### Search among crystals of space group R3m for a specified value of the effective hole mass

Among 12 crystals of space group R3m, the one with an effective hole mass of 0.40 mₑ, within 0.02 mₑ, is sought. The effective hole mass is calculated for one candidate at a time with LDA in SIESTA. Earlier calculations provide the band gap of every candidate, as summarised in the table below.

| candidate | band gap (eV) |
|---|---|
| ScZn3InO6 | 1.6 |
| Ga2In3AsP4 | 0.5 |
| Ga4InAsP4 | 0.8 |
| MgPbTeSe | 0.4 |
| InSbS3 | 0.6 |
| MgZn2CdO4 | 0.4 |
| Ga4InAs2P3 | 0.8 |
| InBN2 | 1.1 |
| Sc2Te2Se | 0.3 |
| Al4GaN5 | 2.9 |
| MgHgTeSe | 0.3 |
| ScGeBiTe4 | 0.5 |

For crystals of space group R3m, a larger band gap has been found in earlier results to go mostly with a larger effective hole mass, and the selection was guided accordingly.

A first calculation is performed for Ga4InAsP4 and yields an effective hole mass of 0.19 mₑ. With the result below the target, InBN2 is selected next for its larger band gap of 1.1 eV. This yields 0.41 mₑ. As this value lies within the tolerance of the target, the search among the crystals was concluded with this candidate.